For CuPt (R-3m), the strain along [0001] under uniaxial stress yielding a mean nearest-neighbour distance of 2.6975 Å to within 0.0020 Å is sought. PBE calculations with SIESTA 5.4.2 are used for this purpose. The accessible settings were limited to -1, 0, +1 and +2 %, and no intermediate values were considered.

An initial run at 0 % yields 2.6811 Å.

+1 % was tried next, because the value so far was too low and stretching a crystal usually moves its atoms apart. It gave 2.6966 Å. The tolerance is therefore satisfied, and the search was completed after two runs.